The task is to find, among 8 crystals that contain bromine, one with a mean nearest-neighbour distance of 2.9797 Å within 0.0100 Å. Each candidate is calculated in turn with vdW-DF2 in SIESTA.

Known in advance is the mean atomic mass of every candidate:

```
candidate    structure  mean atomic mass (u)
Li4BrCl3          Cmmm                  26.8
BiBr3           P2_1/c                 112.2
KBrO3           P2_1/m                  33.4
Ca6P3Br2Cl        P31m                  44.1
Ca6As3Br2Cl       P31m                  55.0
Ca6Sb3Br2Cl       P31m                  66.8
Ca6Bi3Br2Cl       P31m                  88.6
TiPbBr6             R3                  91.8
```

Earlier results for crystals that contain bromine show that those with a higher mean atomic mass mostly have a larger mean nearest-neighbour distance. This guides the choice of the next candidate. Starting with KBrO3, the result is 1.9626 Å. Too low. Next is BiBr3, chosen for its higher mean atomic mass of 112.2 u, and it gives 2.9761 Å. That matches the target of 2.9797 Å, and the search stops after two runs.